A computational search of crystals of space group P4/nmm for a specified Debye temperature

Which of 11 crystals of space group P4/nmm has a Debye temperature of 108.9 K, within 7.0 K? We calculate the Debye temperature one candidate at a time with PET-OMat-S in UPET.

The following table gives the known mean atomic mass of every candidate.

<table>
<tr><th>candidate</th><th>mean atomic mass (u)</th></tr>
<tr><td>KMgAs</td><td>46</td></tr>
<tr><td>KMgSb</td><td>62</td></tr>
<tr><td>KMgP</td><td>31</td></tr>
<tr><td>SmBiTe</td><td>162</td></tr>
<tr><td>KMgBi</td><td>91</td></tr>
<tr><td>YMnGa</td><td>71</td></tr>
<tr><td>Nb2Cu3</td><td>75</td></tr>
<tr><td>NbMo</td><td>94</td></tr>
<tr><td>MnZnGe</td><td>64</td></tr>
<tr><td>NaHgSb</td><td>115</td></tr>
<tr><td>SrAg2As2</td><td>91</td></tr>
</table>

For crystals of space group P4/nmm, a lower Debye temperature has mostly been found together with a higher mean atomic mass, and the selection relies on this. The search begins with SrAg2As2. Its calculated Debye temperature is 193.0 K. The value is too high. Next comes NaHgSb, with a higher mean atomic mass of 115 u, giving 108.0 K. The search concludes with this crystal, which matches the target.